### Setting the density of ZrO2 (fluorite) by pressure

At which pressure does the density of ZrO2 (fluorite) reach 6.162 g/cm³, within 0.010 g/cm³? PBE calculations in GPAW 26.7.0 are used to find out. Runs are available only at 0, 2.5, 5, 7.5 and 10 GPa.

Run 1 at 2.5 GPa: 6.226 g/cm³. The last result is too high. Given that pressure raises the density, the search continues with 0 GPa. The result there is 6.163 g/cm³. The value falls inside the tolerance, and the search ends here.